### Looking through crystals of space group R3 that contain oxygen for a set value of lattice parameter a

The question is which of 10 crystals of space group R3 that contain oxygen has a lattice parameter a of 5.1698 Å, to within 0.0200 Å. The lattice parameter a is calculated for one candidate at a time with SevenNet-0+D3(BJ) in SevenNet. The mean atomic mass is available for all the candidates, as follows.

```json
[
  {"candidate": "AlGaO3", "mean atomic mass (u)": 29},
  {"candidate": "Y2AlGaO6", "mean atomic mass (u)": 37},
  {"candidate": "Mg2GeSnO6", "mean atomic mass (u)": 34},
  {"candidate": "KLiTa2O6", "mean atomic mass (u)": 50},
  {"candidate": "AlIn3O6", "mean atomic mass (u)": 47},
  {"candidate": "MgCdGeSnO6", "mean atomic mass (u)": 42},
  {"candidate": "KLiTaNbO6", "mean atomic mass (u)": 42},
  {"candidate": "LiTa2AgO6", "mean atomic mass (u)": 57},
  {"candidate": "ZnCdP2O6", "mean atomic mass (u)": 34},
  {"candidate": "Al2GaInO6", "mean atomic mass (u)": 33}
]
```

The choice is steered by earlier results for crystals of space group R3 that contain oxygen, in which mean atomic mass and lattice parameter a mostly rise together, a higher mean atomic mass going with a larger lattice parameter a.

1. Starting with AlIn3O6: 5.3691 Å.
2. Above target, hence a candidate with a lower mean atomic mass: Y2AlGaO6, with 37 u, giving 5.3690 Å.
3. As the result is above the target, the next candidate should have a lower mean atomic mass. AlGaO3, at 29 u, comes out at 4.9021 Å.
4. The value falls short, so we pick Mg2GeSnO6, with a higher mean atomic mass of 34 u. Result: 5.1582 Å.

This crystal meets the target of 5.1698 Å, so no further candidates need checking.